How the share of Si replaced by Ge sets the static permittivity of Si2N2O (Cmc2_1)

Our aim is a static permittivity of 7.6 for Si2N2O (Cmc2_1), within 0.1, by choosing the share of Si replaced by Ge. We find the right setting through PBEsol calculations done with the unnamed plane-wave code. Keep in mind that runs are possible at 0, 25, 50, 75 and 100 % and at no other settings.

A first run at 75 % gives a value of 7.2.

We are too low so far, but one point alone does not show the direction. A run at 100 % gives 7.6. That lies close enough to the target of 7.6, and the search is complete after two runs.